## Which of the crystals that contain arsenic has the wanted longitudinal speed of sound

One candidate at a time, CHGNet 0.3.0 calculations in the chgnet package give the longitudinal speed of sound of 11 crystals that contain arsenic, until one reaches 3.465 km/s within 0.100 km/s. For every candidate, the mean atomic mass is known in advance:

```
candidate  structure  mean atomic mass (u)
GaAs       NiAs type                 72.32
GaInAs2         P3m1                 83.60
GaAs        wurtzite                 72.32
GaAlAs2        P-4m2                 61.64
Fe3AsO7          R3m                 32.22
Ga4As3N        P-43m                 64.71
Ga2SbAs        P-4m2                 84.03
BaCd2As2       P-3m1                102.40
NbAs          I4_1md                 83.91
BiAsO4          Cmcm                 57.98
MgBe2As2       P-3m1                 38.43
```

Within crystals that contain arsenic, earlier results link a higher mean atomic mass to a lower longitudinal speed of sound in most cases. This points the search to the next candidate.

The calculation for GaAs (wurtzite), the first candidate, gives 2.560 km/s. Too low. The next candidate should have a lower mean atomic mass, so we take BiAsO4 (57.98 u). Its result is 3.405 km/s. Its value matches the target of 3.465 km/s within the tolerance, so this is the crystal the search looked for.